Which of the crystals of space group P-6m2 has the wanted Young's modulus

Problem: find a crystal among 9 crystals of space group P-6m2 with a Young's modulus of 203.99 GPa, within 4.00 GPa. Method: calculate the Young's modulus with SevenNet-l3i5+D3(BJ) in SevenNet 0.13.0, candidate by candidate. Earlier calculations give the volume per atom of each candidate, as listed in the table below.

```
candidate  volume per atom (Å³)
WMoSe2S2                   18.5
GaInS2                     24.1
WSnS4                      19.4
GaInTe2                    32.5
YBe2N2Cl                   11.6
Ga2InCuO4                  12.0
WTeSe                      22.1
ScBe2N2Cl                  10.1
GaInSe2                    27.2
```

The choice is guided by earlier results for crystals of space group P-6m2, in which a larger volume per atom mostly comes with a lower Young's modulus.

For the first candidate, WTeSe, the calculation gives 50.15 GPa. The value falls short of the target, which points to a crystal with a smaller volume per atom. ScBe2N2Cl has 10.1 Å³, and its calculation gives 204.36 GPa. This is the crystal we were looking for, so the search ends here.